We look for a crystal among 9 crystals of space group P4/mmm with a maximum zone-centre phonon frequency without LO shift of 751.69 cm⁻¹, to within 20.00 cm⁻¹. Each run covers one candidate, with MACE-MPA-0 in MACE. Known volume per atom of the candidates, from earlier calculations:

| candidate | volume per atom (Å³) |
|---|---|
| ScTaCd2O6 | 13.2 |
| Ti2NiRh | 14.3 |
| HfTaPb2O6 | 14.0 |
| Ti3SnPb2O9 | 12.5 |
| BaCaTa2O6 | 13.5 |
| Sr2GaAgO4 | 15.9 |
| ZrHfO4 | 11.2 |
| InSnTe2 | 32.1 |
| LaPbB12 | 10.5 |

For crystals of space group P4/mmm, earlier results link a larger volume per atom mostly to a lower maximum zone-centre phonon frequency without LO shift. The next candidate is chosen accordingly. We start with HfTaPb2O6. Its maximum zone-centre phonon frequency without LO shift comes out as 611.62 cm⁻¹. The result is below the target, so the next candidate has a smaller volume per atom. LaPbB12, at 10.5 Å³, gives 1191.00 cm⁻¹. Linear estimate from the last two results: volume per atom about 13.2 Å³. Nearest remaining: ScTaCd2O6, with 13.2 Å³, giving 760.73 cm⁻¹. That matches the target of 751.69 cm⁻¹, so this crystal is the one sought. The search ends after three runs.